For SiGe (wurtzite), I searched for the thickness of a hydrogen-capped film with (11-20) faces that gives a minimum direct gap of 1.7 eV within 0.1 eV, using calculations with PBEsol in GPAW. My calculations are limited to the settings 3.9, 5.9, 7.8 and 9.8 Å.

The first calculation was at 7.8 Å, and the result was 2.1 eV.

Since the result was too high and a single run did not show the direction, I ran a second calculation at 9.8 Å, which gave 1.7 eV. Because this result is within the tolerance of the target, I did not need any further runs.